## A target bulk modulus among crystals that contain gallium

Among 14 crystals that contain gallium, I look for one with a bulk modulus of 45.21 GPa, allowing 1.00 GPa either way. Each candidate is calculated separately with PET-OMAD-S in UPET.

For each candidate, the volume per atom is known from earlier calculations and is given here.

<table>
<tr><th>candidate</th><th>structure</th><th>volume per atom (Å³)</th></tr>
<tr><td>GaInSe3</td><td>P6_3/mmc</td><td>24.590</td></tr>
<tr><td>GaInAg2Te4</td><td>Fmm2</td><td>31.576</td></tr>
<tr><td>Al3Ga2In3As8</td><td>Pm</td><td>24.733</td></tr>
<tr><td>AlGaIn2Sb3As</td><td>Pm</td><td>30.010</td></tr>
<tr><td>GaIn4Sb5</td><td>I-4m2</td><td>33.354</td></tr>
<tr><td>Ga3AsP2</td><td>P3m1</td><td>20.938</td></tr>
<tr><td>Ga5In3Sb8</td><td>Pm</td><td>30.777</td></tr>
<tr><td>GaP</td><td>P4_2/mnm</td><td>21.179</td></tr>
<tr><td>AlGaIn2Sb2As2</td><td>Pc</td><td>28.464</td></tr>
<tr><td>Al3Ga2Sb4As</td><td>Cm</td><td>27.604</td></tr>
<tr><td>AlGaCu2Te4</td><td>I-4</td><td>26.960</td></tr>
<tr><td>AlGa5N6</td><td>Cm</td><td>11.228</td></tr>
<tr><td>AlGaIn2P4</td><td>P3m1</td><td>22.793</td></tr>
<tr><td>GaIn5Sb6</td><td>P3m1</td><td>33.590</td></tr>
</table>

Earlier results on crystals that contain gallium link a larger volume per atom to a lower bulk modulus in most cases, and I rely on that when picking candidates. First I calculate AlGaCu2Te4, which gives 54.41 GPa. That is too high, so I turn to a crystal with a larger volume per atom: AlGaIn2Sb2As2, whose volume per atom is 28.464 Å³. It gives 51.37 GPa. Fitting a straight line through the two latest results, I estimate a volume per atom of about 31.512 Å³. No remaining crystal is closer than GaInAg2Te4, with 31.576 Å³, which gives 45.41 GPa. This crystal meets the requirement, so no further candidates need to be checked.